Of 8 crystals of three elements, the aim was to identify one with a shear modulus of 86.0 GPa, to within 3.0 GPa. The shear modulus was obtained with PBEsol in VASP, candidate by candidate.

Earlier calculations had provided the mean nearest-neighbour distance for every candidate. These values are given in the following table.

| candidate | mean nearest-neighbour distance (Å) |
|---|---|
| VRuSi (half-Heusler) | 2.450 |
| Sc4AsP3 (Pm-3m) | 2.648 |
| NaCdSb (P4/nmm) | 3.018 |
| Cs3BrCl2 (P-6m2) | 3.479 |
| Y3ScS4 (Pm-3m) | 2.698 |
| Ag4BrCl3 (Pm-3m) | 2.754 |
| Ta2VC3 (I4/mmm) | 2.132 |
| Ag2HgI4 (P-42m) | 2.792 |

In selecting candidates, I relied on the trend found earlier for crystals of three elements: those with a larger mean nearest-neighbour distance mostly showed a lower shear modulus.

The first candidate was Ta2VC3, whose shear modulus came out as 222.2 GPa. This was too high, so a crystal with a larger mean nearest-neighbour distance was tried next: Ag2HgI4, with a mean nearest-neighbour distance of 2.792 Å. It gave 6.1 GPa. A linear estimate from the last two results put the target near a mean nearest-neighbour distance of 2.548 Å. The closest remaining candidate was VRuSi (2.450 Å), which gave 39.3 GPa. No candidate was found to meet the requirement. From the computed values and the search rule, the mean nearest-neighbour distance of the wanted crystal was expected to lie between 2.132 Å and 2.450 Å. None of the candidates not yet calculated fell there. The best result remained 39.3 GPa, obtained for VRuSi, after three runs in total.